**Identifying a crystal with a prescribed volume per atom among crystals of space group Pnma**

We searched among 8 crystals of space group Pnma for one with a volume per atom of 18.8 Å³, within 0.5 Å³, calculating the volume per atom with PBEsol in Quantum ESPRESSO for one candidate at a time. The table below gives the known mean atomic mass for every candidate.

```
candidate,mean atomic mass (u)
NbIrSi,104
CaMgSi,31
MnB,33
LaGe,106
PbHBrO,76
SrRuO3,47
CaMnO3,29
LaInO3,60
```

Earlier results for crystals of space group Pnma link a higher mean atomic mass to a larger volume per atom in most cases, and this tendency served as a guide in choosing among them. The search started with CaMnO3, whose volume per atom comes out as 10.2 Å³. As the value lies below the target, the search continued with PbHBrO, which has a higher mean atomic mass of 76 u and gives 18.5 Å³. The crystal thus meets the target of 18.8 Å³ within the tolerance and is the one the search was aimed at.